For Al2GaSbP2 (P3m1), we looked for the strain along [0001] under uniaxial stress at which the volume per atom was 23.160 Å³, give or take 0.020 Å³. We ran PBEsol in Quantum ESPRESSO at one setting after another. We restricted ourselves to 0, +1, +2 and +3 %, because no calculations could be carried out at any other setting.

Our first run was at 0 %. It gave 22.891 Å³. We were too low at this stage. Since stretching a crystal usually gives it more volume, we moved to +2 %, on the side that should correct this. That run gave 23.162 Å³.

That was close enough, and the search ended here. For reference, interpolation between the runs suggested that exactly 23.160 Å³ lay at about +1.99 %.